Finding a crystal with a set minimum direct gap among crystals that contain scandium

Which of 11 crystals that contain scandium has a minimum direct gap of 2.576 eV, within 0.100 eV? To answer this, the minimum direct gap was calculated one candidate at a time using LDA in SIESTA.

The mean nearest-neighbour distance of each candidate is already known from earlier calculations and is listed in the table below.

```
candidate   structure  mean nearest-neighbour distance (Å)
ScInN2         P4/mmm                                 2.26
ScBiO3            R3m                                 2.04
ScGeBiTe4         R3m                                 2.93
Sc2AlInN4        P3m1                                 2.01
ScAlIn2O6          R3                                 1.97
Sc2O3           P-3m1                                 2.08
YScO3            R-3c                                 2.07
ScAlN2           C2/m                                 2.08
ScBN2             R3m                                 1.69
Sc2Ge2S5        P-3m1                                 2.56
Y3Sc2Ga3N8         Cm                                 2.04
```

Previous results for crystals that contain scandium reveal a tendency for a larger mean nearest-neighbour distance to accompany a smaller minimum direct gap, and the candidates were chosen with this in mind.

The first candidate is ScAlN2, whose minimum direct gap comes out as 1.606 eV. The value is below the target, so the search moves to a candidate with a smaller mean nearest-neighbour distance. This is ScBN2, whose mean nearest-neighbour distance is 1.69 Å, and it gives 2.536 eV. That is within the tolerance, which identifies this crystal as the one being searched for.